## Finding the biaxial strain in the (0001) plane that gives Hf5C2N3 (R-3m) a chosen strain normal to the plane

We want to know at which biaxial strain in the (0001) plane the strain normal to the plane of Hf5C2N3 (R-3m) comes to -1.4 %, allowing a deviation of 0.1 %. Calculations with PBE in VASP give the answer. You may choose only among -2.4, -1.2, +1.2 and +2.4 %, since no other settings can be run.

The first run, at +1.2 %, gives -0.7 %. We know that a crystal that is stretched in a plane usually gets thinner across it. With the current value too high, this points to +2.4 % as the next setting, which gives -1.4 %. With this result close enough to -1.4 %, the search ends after two runs.